This protocol describes a search through 14 crystals that contain germanium for a Young's modulus of 264.07 GPa, within 7.00 GPa. The candidates are calculated one by one with MACE 0.3.16 at the MACE-MPA-0 level.

Previous calculations provide the formation energy of all candidates, and we summarise them in the table that follows.

| candidate | structure | formation energy (eV/atom) |
|---|---|---|
| Ta3Ni3SiGe2 | P-6 | -0.45 |
| SiGe11 | P3m1 | 0.01 |
| Ti2InGe | P6_3/mmc | -0.20 |
| SiGePb | P3m1 | 0.28 |
| GeSn2Pb3 | Imm2 | 0.22 |
| TiSi2GeN4O2 | P1 | -1.44 |
| Ge11Sn | P3m1 | 0.02 |
| Ge2SnTeSe2 | P3m1 | -0.25 |
| ZrGe3O8 | Cmmm | -2.13 |
| Ge7Sn | Cm | 0.02 |
| Ni2PdPtSi2Ge2 | Pm | -0.46 |
| Au2GeO2 | C2/c | -0.50 |
| Pd4SiGe | P-6 | -0.62 |
| Ge9Pb | R3m | 0.08 |

Previous results for crystals that contain germanium suggest a rule we can use here: a higher formation energy mostly comes with a lower Young's modulus. We pick candidates accordingly.

Run 1: SiGePb, which gives 43.68 GPa. The result is below the target. We therefore choose a candidate with a lower formation energy, namely TiSi2GeN4O2 (-1.44 eV/atom), and obtain 125.81 GPa. That is too low, so a crystal with a lower formation energy is next: ZrGe3O8, with a formation energy of -2.13 eV/atom. It gives 262.46 GPa. This value matches the target of 264.07 GPa, so the crystal is the one sought, and we stop here.